The target is a formation energy of -2.16 eV/atom, within 0.10 eV/atom. There are 14 crystals that contain yttrium to choose from. Each is calculated in turn with WC in GPAW.

The table below gives the mean atomic mass of each candidate, which is already known.

| candidate | mean atomic mass (u) |
|---|---|
| YAlAs2 (P4/mmm) | 66 |
| YPbBi2 (P4/mmm) | 179 |
| YGa2InO6 (R3) | 44 |
| YGa2N3 (Immm) | 45 |
| YGa2N3 (P-3m1) | 45 |
| YScO3 (P3m1) | 36 |
| YHg (rock salt) | 145 |
| YAl2N3 (P-3m1) | 31 |
| Y2AlInN4 (Pmm2) | 47 |
| LaYGa2O6 (R32) | 46 |
| YGaN2 (R-3m) | 47 |
| YGa3Pt (I-4m2) | 99 |
| Y2GaInN4 (P-42m) | 52 |
| YTaO4 (Cmmm) | 56 |

Earlier results for crystals that contain yttrium show a trend. Those with a higher mean atomic mass mostly have a higher formation energy. We use this to guide the choice.

The search begins with YPbBi2. Its formation energy is -0.41 eV/atom.

Since the value is too high, we move to a lower mean atomic mass. The candidate is YGa3Pt (99 u), which gives -0.73 eV/atom.

Too high. A crystal with a lower mean atomic mass is next. YGa2InO6 has 44 u and gives -2.21 eV/atom.

This crystal meets the target. The search took three runs.